The question considered is which of 9 crystals of space group Imm2 reaches an effective hole mass of 0.733 mₑ, with a tolerance of 0.020 mₑ. The effective hole mass is computed candidate by candidate, with r2SCAN in the unnamed code. The geometries used here were obtained from an earlier relaxation with PBE.

For reference, the minimum direct gaps of the candidates, taken from earlier calculations, are as follows.

\begin{tabular}{lr}
\hline
candidate & minimum direct gap (eV) \\
\hline
Al3As2P & 1.959 \\
ZnCd4Te5 & 1.126 \\
Al2Ga3SbAs4 & 0.800 \\
Hf3Si3N8 & 1.762 \\
Zn3CdHgSe5 & 0.836 \\
Ga3As2P & 1.064 \\
Zr3Sn3N8 & 1.286 \\
CdHgPb3Se5 & 1.177 \\
Cd2HgTe2Se & 0.357 \\
\hline
\end{tabular}

The choice of candidate is guided by earlier results for crystals of space group Imm2: where the minimum direct gap is larger, the effective hole mass is mostly larger as well.

The first candidate is Al2Ga3SbAs4, with an effective hole mass of 0.146 mₑ. This result is too low. A crystal with a larger minimum direct gap is therefore next. This is Zr3Sn3N8, with a minimum direct gap of 1.286 eV. It gives 0.744 mₑ. This value lies within the tolerance, which identifies the crystal sought. The search stops after two runs.